A hunt through crystals that contain antimony for a given density

Among 13 crystals that contain antimony, we search for one with a density of 6.199 g/cm³, within 0.200 g/cm³, calculating each candidate in turn with PBEsol in GPAW 26.7.0.

We already know the mean atomic mass for all candidates. Here are the values.

```
candidate	structure	mean atomic mass (u)
CsKCa2Sb2	Pmmm	82.61
LuNiSb	half-Heusler	118.47
TiZnSb2S6	R3	54.91
KAg2SbTe4	I-42m	110.87
TaSbO5	Amm2	54.67
AgAu2Sb	P-6m2	155.89
CuSbS2	R3m	62.36
CuAuSb2	P-3m1	126.01
AlGa2InSb4	Cm	96.04
Ba2NbSbO6	P4/mmm	58.53
GaInSb2	Pmmn	107.02
Bi2Sb2P3I3	Cm	113.51
CeRu4Sb12	Im-3	117.97
```

The search draws on a trend in earlier results for crystals that contain antimony. Those with a higher mean atomic mass mostly show a higher density.

The first candidate is CuSbS2, and its density comes out at 4.864 g/cm³. Too low. We turn to AlGa2InSb4, whose mean atomic mass is higher at 96.04 u, and obtain 5.305 g/cm³. The result falls short. The next candidate, GaInSb2, has a higher mean atomic mass of 107.02 u and yields 5.995 g/cm³. A straight line through the last two results puts the target at a mean atomic mass of about 110.27 u. Of the remaining candidates, KAg2SbTe4 comes nearest with 110.87 u, and it gives 5.274 g/cm³. KAg2SbTe4 goes the wrong way, which shows that the mean atomic mass alone does not decide the outcome. We carry on. To raise the value, we try CuAuSb2, with a mean atomic mass of 126.01 u, which is higher. It returns 9.966 g/cm³. Drawing a straight line through the latest two points, we expect the target at a mean atomic mass of about 113.85 u. Bi2Sb2P3I3, with 113.51 u, is the nearest choice and returns 6.187 g/cm³. This crystal fits the target, and the search finishes after six runs.